For 10 films with (111) faces that contain platinum, the surface energy is calculated successively with PET-OMat-S in UPET until one is found with a value of 1.958 J/m², within 0.030 J/m². Earlier calculations provide the mean nearest-neighbour distance of each candidate, as listed in the following table.

```
candidate     crystal structure    film  mean nearest-neighbour distance (Å)
VPt3(111)            Cu3Au type  11.3 Å                                 2.69
K2PtBr6(111)              Fm-3m  12.2 Å                                 2.74
ZnPt3(111)           Cu3Au type   6.8 Å                                 2.74
MnPt3(111)           Cu3Au type   6.7 Å                                 2.74
CdPt3(111)           Cu3Au type   4.6 Å                                 2.76
Cu3Pt(111)           Cu3Au type   4.2 Å                                 2.56
TiPt3(111)           Cu3Au type   9.0 Å                                 2.66
Fe3Pt(111)           Cu3Au type   6.4 Å                                 2.60
FePt3(111)           Cu3Au type   6.7 Å                                 2.71
Ni3Pt(111)           Cu3Au type   6.2 Å                                 2.54
```

Prior results for films with (111) faces that contain platinum suggest that the surface energy is mostly lower where the mean nearest-neighbour distance is larger, and the search makes use of this relation.

The search begins with FePt3(111), for which the calculation gives 1.634 J/m². Since the value falls short of the target, the search turns to a crystal with a smaller mean nearest-neighbour distance, namely TiPt3(111) (2.66 Å). The result is 1.597 J/m². For TiPt3(111), the result moved away from the target in spite of the rule of thumb. Evidently the mean nearest-neighbour distance is not all that matters, and further candidates are considered. As the result is too low, Fe3Pt(111) is chosen next, its mean nearest-neighbour distance of 2.60 Å being smaller. It produces 1.964 J/m². At 1.964 J/m², the value obtained for Fe3Pt(111) meets the target, and the search concludes after three runs.